### Finding the biaxial strain in the (100) plane that gives HfPbO3 (Amm2) a target volume per atom

This entry searches for the biaxial strain in the (100) plane at which HfPbO3 (Amm2) has a volume per atom of 14.274 Å³, within 0.040 Å³. All runs use PBEsol in CP2K. Runs are available only at -1.2, 0, +1.2 and +2.4 %.

Starting at 0 % gives 14.060 Å³. So far the value is too low. The search moves to +2.4 % because stretching a crystal usually gives it more volume. Result: 14.529 Å³. A linear estimate from the last two runs puts the target at about +1.1 %. The next run is at +1.2 %, the nearest setting. Result: 14.297 Å³. This is within the tolerance. The search ends.